Among 11 crystals that contain indium, one with a band gap of 3.06 eV, within 0.08 eV, was sought. Each candidate was calculated in turn with PBE in ABINIT 10.8.3. Relaxation of the structures had been done with LDA, ahead of the calculations listed here. For all candidates the mean atomic mass was known in advance:

```
candidate   structure  mean atomic mass (u)
ScZnInO4          R3m                 41.31
In3AsPN          P3m1                 77.39
ScInSe3      P6_3/mmc                 79.34
In3AsP2        P6_3mc                 80.22
Al2Ga2InP5       Imm2                 46.31
LuInN2           P3m1                 79.45
ScInN2           P3m1                 46.95
In3Rh        P4_2/mnm                111.84
Al5InN6            R3                 27.81
YInN2            P3m1                 57.94
In3Au        P4_2/mnm                135.36
```

For crystals that contain indium, a higher mean atomic mass had mostly gone with a smaller band gap in earlier results, and this was used to decide which candidate to try. First, Al2Ga2InP5 was calculated: 1.46 eV. The value was below the target. A lower mean atomic mass was needed, and Al5InN6, at 27.81 u, gave 3.12 eV. That result was within the tolerance, and the search among the crystals ended with this one.